**Screening of crystals of four elements for a specified band gap**

Using revPBE in ABINIT 10.8.3, we calculated the band gap for one candidate at a time in order to find which of 14 crystals of four elements reaches 0.686 eV within 0.100 eV. The geometries were taken from earlier relaxations performed with PBEsol.

The mean atomic mass of every candidate is known in advance and is given in the following table.

\begin{tabular}{lrr}
\hline
candidate & structure & mean atomic mass (u) \\
\hline
Y2Al3Ga3N8 & Pm & 36.25 \\
Ba3ZrTi2O9 & P4mm & 49.53 \\
Li2GePbTe4 & I-4 & 100.51 \\
Y2ScInN4 & P2/m & 49.20 \\
Sr2CaReS6 & I4/m & 59.39 \\
Sr2TiSnO6 & I4/m & 43.78 \\
Ca2ZrTiO6 & I4/m & 31.52 \\
ScAlInN3 & P3m1 & 38.13 \\
GeBi2Te2Se2 & R3m & 129.10 \\
Li2GePbS4 & I-4 & 52.74 \\
TiNbAlC & P-3m1 & 44.94 \\
K2TaNbO6 & P4/mmm & 44.80 \\
Hf3Nb2SiN6 & P-3m1 & 69.45 \\
Li2GePbSe4 & I-4 & 76.20 \\
\hline
\end{tabular}

The selection relied on a trend seen in earlier results for crystals of four elements, in which a higher mean atomic mass usually accompanies a smaller band gap.

Sr2TiSnO6 was calculated first, with a band gap of 3.135 eV. Since the value was too high, Li2GePbTe4 was calculated next, its mean atomic mass of 100.51 u being higher. The result was 0.193 eV. With the result below the target, the search moved to Li2GePbSe4, whose mean atomic mass is lower at 76.20 u, and obtained 0.747 eV. This crystal thus satisfies the target of 0.686 eV and concludes the search.